This section searches 12 crystals of four elements for a minimum direct gap of 8.2 eV within 0.2 eV, calculating one candidate after another with DD-RSH-CAM in VASP 6.6.1. Before the calculations reported here, each structure was relaxed using PBEsol. The mean atomic mass of each candidate, known beforehand, is given in the table.

| candidate | mean atomic mass (u) |
|---|---|
| Li2Ga2TeS3 (C2) | 47.14 |
| NbCu3Te3Se (R3m) | 93.16 |
| YScIn2N4 (R3m) | 52.44 |
| ZnAu2SiS4 (I-4) | 76.96 |
| Ba3ZrTi2O9 (P-3m1) | 49.53 |
| Ca2ScBiO6 (R-3) | 43.01 |
| Ga2Cu2TeS3 (C2) | 61.29 |
| Sr2ScBiO6 (R-3) | 52.52 |
| NbAu3Te3Se (R3m) | 143.20 |
| MgHfAl2O6 (R3) | 35.28 |
| MgSc2HfO6 (R3) | 38.87 |
| Ga2Au2TeS3 (C2) | 94.65 |

Among crystals of four elements, a higher mean atomic mass has in earlier results mostly gone with a smaller minimum direct gap. The choice of candidates follows this rule. The first candidate is Sr2ScBiO6, with a minimum direct gap of 5.1 eV. The result falls short of the target. The next candidate has a lower mean atomic mass: MgHfAl2O6 (35.28 u), giving 8.6 eV. A linear estimate gives about 37.25 u for the mean atomic mass required. Among the candidates not yet calculated, MgSc2HfO6 is closest at 38.87 u. Its result is 8.1 eV. The tolerance is met, and this crystal is the one looked for. The search took three runs.